To find which of 8 crystals of space group P4/mmm that contain oxygen has a minimum direct gap of 2.34 eV within 0.07 eV, I calculated the candidates one by one using CP2K 2026.2 at the PBE level. Earlier calculations give the formation energy for every candidate, as shown below.

```
candidate  formation energy (eV/atom)
LuYSc2O6                        -3.00
TiCd2SiO6                       -1.94
CaTi2ZnO6                       -2.49
BaHf2PbO6                       -3.02
KNaTa2O6                        -2.73
TaInGe2O6                       -1.46
K3Ta2NbO9                       -2.65
LuAl2BiO6                       -2.46
```

In earlier results for crystals of space group P4/mmm that contain oxygen, those with a higher formation energy mostly had a smaller minimum direct gap. I relied on this when choosing the next candidate.

I began with K3Ta2NbO9, which gave 2.15 eV. This is too low, so I turned to a crystal with a lower formation energy: KNaTa2O6, whose formation energy is -2.73 eV/atom. It gave 2.32 eV. That places the crystal within the tolerance, and the search among the candidates ended there.